Which of 14 crystals that contain gallium has a maximum zone-centre phonon frequency without LO shift of 634 cm⁻¹ within 20 cm⁻¹? To answer this, candidates were calculated one after another using PBEsol as implemented in VASP. Each candidate's volume per atom is already known from earlier calculations, and the values are tabulated as follows.

| candidate | volume per atom (Å³) |
|---|---|
| Be2GaCuS4 (I-42m) | 16.1 |
| ScGaAsP (R3m) | 24.1 |
| YGaCu2O4 (P-3m1) | 13.1 |
| Ga2InN3 (I-4m2) | 12.6 |
| Sc5GaN6 (C2/m) | 10.9 |
| Al2GaIn3As3P3 (Cm) | 24.1 |
| LiGaHg2Te4 (I-4) | 31.6 |
| AlGa2As3 (Imm2) | 22.8 |
| Sc2AlGaSe6 (R3) | 22.3 |
| Ga2Se2S (Cm) | 23.3 |
| GaInTe2 (R-3m) | 26.8 |
| V2GaC (R-3m) | 11.7 |
| Ga5Sb4As (I-4) | 27.3 |
| Ga2AsP (I-42d) | 21.3 |

Earlier results for crystals that contain gallium show that those with a larger volume per atom mostly have a lower maximum zone-centre phonon frequency without LO shift, and this trend was used to guide the choice of candidates. The first calculation, for Al2GaIn3As3P3, yields a maximum zone-centre phonon frequency without LO shift of 412 cm⁻¹. The value lies below the target. The next candidate, Be2GaCuS4, has a smaller volume per atom of 16.1 Å³ and yields 561 cm⁻¹. From the last two results, a linear estimate gives a volume per atom of approximately 12.2 Å³. Among the candidates not yet calculated, Ga2InN3 (12.6 Å³) is nearest, and its value is 643 cm⁻¹. The search thus ends with this crystal, whose value agrees with the target of 634 cm⁻¹ within the tolerance.